At what biaxial strain in the (001) plane does the density of GaFe2O4 (Imma) equal 5.177 g/cm³ to within 0.008 g/cm³? This is determined by MACE-MPA-0 calculations in MACE. The set of permitted settings is restricted to -2.4, -1.2, 0, +1.2 and +2.4 %.

A first calculation at 0 % returns 5.132 g/cm³.

The setting -1.2 % is chosen next, since the value so far is too low and stretching a crystal usually lowers its density. The calculation at -1.2 % gives 5.173 g/cm³. The deviation from 5.177 g/cm³ is within the tolerance. The search is complete after two runs.